# Finding the biaxial strain in the (0001) plane that gives Zn6Cd2SeS7 (P3m1) a chosen band gap

At what biaxial strain in the (0001) plane does the band gap of Zn6Cd2SeS7 (P3m1) come to 1.19 eV, give or take 0.01 eV? This search answers the question with PBEsol calculations run in GPAW. Runs are available at -1.6, -0.8, 0, +0.8 and +1.6 % and at no other settings.

Starting at +1.6 %, we get a result of 1.32 eV.

With the first run at a limit of the range and its value too high, the remaining choices all lie on one side. The run at +0.8 % yields 1.30 eV.

The last step went the right way but not far enough, so the next run is at -0.8 %, further on. It gives 1.23 eV.

Drawing a straight line through the last two points puts the target near -1.71 %. We run the closest available setting, -1.6 %, and obtain 1.19 eV.

With this result inside the tolerance, we stop after four runs.